At which strain along [110] under uniaxial stress does Ba2CdN2 (I4/mmm) attain a volume per atom of 24.19 Å³, within 0.01 Å³? r2SCAN calculations in VASP address this. Within this study, simulations are restricted to -0.5, 0, +0.5 and +1 %.

At 0 %, the initial calculation yields 24.11 Å³. The value so far is too low. Since stretching a crystal usually gives it more volume, the next run uses +1 % and gives 24.26 Å³. From a straight line through the two latest results, the target lies near +0.53 %. We use +0.5 %, the closest setting, and obtain 24.19 Å³. Agreement with the target of 24.19 Å³ is within the tolerance, which concludes the search after three runs.